Goal: among 9 films with (10-10) faces, find one with a surface energy of 0.31 J/m² (tolerance 0.07 J/m²). Each candidate is calculated separately in GPAW at the PBE level.

From previous calculations, the mean nearest-neighbour distance of each candidate is listed below.

| candidate | crystal structure | film | mean nearest-neighbour distance (Å) |
|---|---|---|---|
| NaSrP(10-10) | P-62m | 20.0 Å | 2.97 |
| TaSiC2(10-10) | P6_3mc | 8.4 Å | 1.92 |
| Sc2AlN3(10-10) | P-3m1 | 5.4 Å | 1.95 |
| CuSn(10-10) | NiAs type | 3.6 Å | 2.58 |
| KAlMo2O8(10-10) | P-3m1 | 4.9 Å | 1.80 |
| In(10-10) | R-3m | 9.3 Å | 3.10 |
| CdSe(10-10) | wurtzite | 3.8 Å | 2.60 |
| FeBC(10-10) | P6_3mc | 7.1 Å | 1.74 |
| TlSe(10-10) | P6_3/mmc | 17.9 Å | 2.94 |

For films with (10-10) faces, earlier results link a larger mean nearest-neighbour distance with a lower surface energy in most cases. Candidates are picked with this in mind.

Starting with Sc2AlN3(10-10), the surface energy comes out at 2.44 J/m². To bring the value down, NaSrP(10-10) is chosen (mean nearest-neighbour distance 2.97 Å, larger). Result: 0.68 J/m². Since the value is too high, a crystal with a larger mean nearest-neighbour distance is chosen next. This is In(10-10), with 3.10 Å, and it gives 0.34 J/m². This is the crystal that was looked for, so the search stops here.